### Finding the strain along [11-20] under uniaxial stress at which CoNi2Cu (R3m) reaches a set volume per atom

Goal: a volume per atom of 11.232 Å³ for CoNi2Cu (R3m), within 0.010 Å³, by adjusting the strain along [11-20] under uniaxial stress. All runs use PBE in VASP 6.6.1. Calculations can be run at -2.4, -1.2, 0, +1.2 and +2.4 %, but not at values in between or beyond these.

I start at -1.2 %, which gives 11.071 Å³. So far the result has been too low. Stretching a crystal usually gives it more volume, which is why I chose +1.2 % for the next run. The result was 11.184 Å³. A straight line through the last two runs reaches the target at about +2.2 %. The nearest available setting is +2.4 %, which gives 11.235 Å³. The value is within the tolerance, which completes the search in three runs.